The target is a lattice parameter c of 3.232 Å ± 0.002 Å for SnO2 (rutile). The required share of O replaced by Se is found from PBEsol runs in the unnamed code. Calculations are available only at 0, 3.12, 6.25 and 12.5 %.

The run at 12.5 % returns 3.256 Å. The opening run at an extreme setting came out too high, which leaves settings on one side only. At 3.12 %, the value is 3.232 Å. The result lies within tolerance, so the search stops after two runs.